Finding the strain along [001] under uniaxial stress that gives a target uniaxial stress for NaH (rock salt)

Target: uniaxial stress of NaH (rock salt) equal to -1.14 GPa within 0.10 GPa, varying strain along [001] under uniaxial stress. Method PBEsol, code Quantum ESPRESSO 7.5. Only -2.4, -1.2, +1.2 and +2.4 % can be run, and nothing in between.

At +2.4 % the result is 0.90 GPa. The value so far is too high. Since more stretching needs more tensile stress, the next setting to try is -1.2 %, which gives -0.55 GPa. Fitting a line through the last two results puts the target near -2.7 %. I ran the nearest setting, -2.4 %: -1.15 GPa. The target was -1.14 GPa, and this result is within the tolerance, which ends the search.